For CaF2 (fluorite), find the share of Ca replaced by K that gives a lattice parameter a of 5.4579 Å, within 0.0070 Å. Method r2SCAN, program unnamed. The settings are limited to 0, 6.25, 12.5 and 25 %.

At 0 % the result is 5.4392 Å. Too low at the first run, which used the outermost setting. The next run therefore uses 12.5 % and gives 5.5108 Å.

Between 0 % and 12.5 % the target is crossed. Next 6.25 %, giving 5.4746 Å. No setting meets the target. The target of 5.4579 Å lies between the results for 0 % and 6.25 %, but neither is within tolerance. Closest is 6.25 %, with 5.4746 Å. A straight line between the two results reaches the target at about 3.3 %.